For SiCO4 (P2), the biaxial strain in the (010) plane giving a band gap of 6.595 eV (within 0.009 eV) is determined by a series of WC runs in SIESTA 5.4.2. Relaxation of the structures had been carried out beforehand with PBEsol. Calculations are available for -3.6, -2.4, -1.2 and 0 % only.

At 0 %, the first run yields 6.474 eV. A value that is too low was obtained in the first run, which used the extreme setting. Only one side is therefore left, and -1.2 % is run next, giving 6.598 eV. The target of 6.595 eV is met within the tolerance, and the search is stopped. An interpolation between the runs gives about -1.17 % as the setting for exactly 6.595 eV.